At which strain along [0001] under uniaxial stress does the minimum direct gap of TiRuO3 (R3c) come to 0.56 eV, within a tolerance of 0.01 eV? Calculations with r2SCAN, carried out in GPAW 26.7.0, are used to answer this. Runs were possible at -1, 0, +1 and +2 % only, and the discussion below is confined to these settings.

A first run is made at 0 %, yielding 0.63 eV.

The value lies above the target. To establish the direction of the dependence, the calculation is repeated at +2 %, where the result is 0.51 eV.

From the last two runs, a linear estimate gives about +1.2 %. Of the available settings, +1 % lies closest, and it yields 0.56 eV.

The result agrees with the target of 0.56 eV to within the tolerance, so no further runs are required.